For Bi2Te3 (R-3m), the goal is a mean nearest-neighbour distance of 3.090 Å within 0.001 Å, and the strain along [1-100] under uniaxial stress that gives it is sought through PET-OMat-S+D3(BJ) calculations in UPET 0.3.1. Only the settings -3.6, -2.4, -1.2 and 0 % were available for the runs.

With the setting at 0 %, the first result is 3.103 Å.

It is known that stretching a crystal usually moves its atoms apart. With the current value too high, this points to -2.4 %, and the result there is 3.090 Å.

Here the target of 3.090 Å is met within the tolerance, after two runs in total.